The task is to find the pressure that brings the lattice parameter c of YAgO3 (P6_3cm) to 11.401 Å, within 0.020 Å. Calculations with PBE in VASP answer it. We restrict the search to 0, 4, 8 and 16 GPa, since the setup allows runs at these settings only.

At 0 GPa, the first calculation yields 11.565 Å.

The last run leaves the value too high. It is known that pressure usually shortens the lattice parameters. Accordingly, the next run takes 8 GPa, giving 11.396 Å.

The value is close enough to 11.401 Å, so no further runs follow.